For GaAlN2 (P3m1), a band gap of 2.569 eV is wanted, with a tolerance of 0.020 eV. The biaxial strain in the (11-20) plane is changed from run to run, and the band gap is calculated each time with PBE in VASP. Runs are restricted to a fixed set of settings, namely -1.5, -0.75, 0, +0.75 and +1.5 %.

The first run is made at +1.5 %, and a value of 2.418 eV is obtained. A value that is too low was found at the first setting, which lies at the edge of the available range. All remaining candidates are on one side of it. +0.75 % is therefore chosen, and the result is 2.559 eV. The required accuracy has been reached, and the search is finished with two runs.